Finding the biaxial strain in the (0001) plane that gives WSe2 (P6_3/mmc) its wanted minimum direct gap

For WSe2 (P6_3/mmc), we search for the biaxial strain in the (0001) plane that brings the minimum direct gap to 1.41 eV, within 0.02 eV. Each run uses PBE+D3(BJ) in GPAW. The available runs use -1.2, 0, +1.2 and +2.4 %, and nothing lies in between.

A first run at 0 % returns 1.57 eV. We need a second point, because the value is too high and one run does not show the way. At +1.2 % we get 1.42 eV. This meets the target of 1.41 eV within the tolerance, after two runs in total.